## Target mean nearest-neighbour distance for Sc2TeO2 (I4/mmm): a scan over strain along [001] under uniaxial stress

At which strain along [001] under uniaxial stress does Sc2TeO2 (I4/mmm) have a mean nearest-neighbour distance of 2.3055 Å, to within 0.0006 Å? We address this with PET-OMAD-S calculations in UPET 0.3.1. The set of possible settings was limited to -1, 0, +1 and +2 %.

The first run, at +1 %, gives 2.3141 Å. The result so far is too high. It is known that stretching a crystal usually moves its atoms apart. The next run therefore uses -1 %. It gives 2.3052 Å.

This value meets the target of 2.3055 Å within the tolerance. The search is complete. An interpolation between the runs places an exact value of 2.3055 Å near -0.93 %.